Screening films that contain selenium for a chosen value of the ionisation energy

Among 11 films that contain selenium, the aim is to find one with an ionisation energy of 5.666 eV, within 0.040 eV, calculating one candidate at a time with PBE in PySCF 2.15.1. Before these calculations, all structures were relaxed with PBEsol. Values of the band gap, known from earlier calculations, are collected below for all candidates.

<table>
<tr><th>candidate</th><th>crystal structure</th><th>film</th><th>band gap (eV)</th></tr>
<tr><td>ZnSe(110)</td><td>zinc blende</td><td>8.0 Å</td><td>2.1</td></tr>
<tr><td>Sn3Te2Se(10-10)</td><td>P-3m1</td><td>7.6 Å</td><td>0.4</td></tr>
<tr><td>ZnCdHgSe3(11-20)</td><td>P3m1</td><td>4.2 Å</td><td>1.8</td></tr>
<tr><td>HgCdSe2(11-20)</td><td>P3m1</td><td>6.5 Å</td><td>1.5</td></tr>
<tr><td>PbSe(110)</td><td>rock salt</td><td>8.7 Å</td><td>1.1</td></tr>
<tr><td>Bi2Se3(100)</td><td>Pnma</td><td>11.7 Å</td><td>1.0</td></tr>
<tr><td>CdSe(110)</td><td>zinc blende</td><td>12.9 Å</td><td>1.3</td></tr>
<tr><td>Pb3TeSeS(100)</td><td>I4mm</td><td>4.4 Å</td><td>1.3</td></tr>
<tr><td>RuSe2(001)</td><td>Pa-3</td><td>11.9 Å</td><td>0.5</td></tr>
<tr><td>Ag2Se(010)</td><td>Cmcm</td><td>3.9 Å</td><td>1.5</td></tr>
<tr><td>Sn2TeSe(11-20)</td><td>R-3m</td><td>4.3 Å</td><td>1.1</td></tr>
</table>

For films that contain selenium, earlier results indicate that a larger band gap usually comes with a higher ionisation energy. The search uses this as a guide. Starting with RuSe2(001), the calculation gives 4.933 eV. Too low a result points to a larger band gap, and CdSe(110), at 1.3 eV, is calculated next, yielding 5.598 eV. The result is too low, so the next candidate should have a larger band gap: HgCdSe2(11-20), at 1.5 eV, which gives 5.586 eV. With HgCdSe2(11-20), the result departs from the target rather than approaching it, so band gap does not account for everything. The search proceeds. Since the value is too low, a crystal with a larger band gap is chosen next. This is ZnCdHgSe3(11-20), with 1.8 eV, and it gives 5.665 eV. This meets the target: ZnCdHgSe3(11-20) gives 5.665 eV, reached after four runs.